At what thickness of a film with (10-10) faces would the minimum direct gap of InP (wurtzite) reach 0.82 eV, within 0.04 eV? Calculations with PBE in VASP 6.6.1 were used to find out. Only a fixed set of settings was available for the simulations: 3.6, 7.3, 10.9 and 14.6 Å.

A first calculation at 10.9 Å yielded 0.97 eV. The value was above the target, but one run gave no direction, so the next was made at 14.6 Å, giving 0.85 eV. This matched 0.82 eV closely enough, and the search was complete.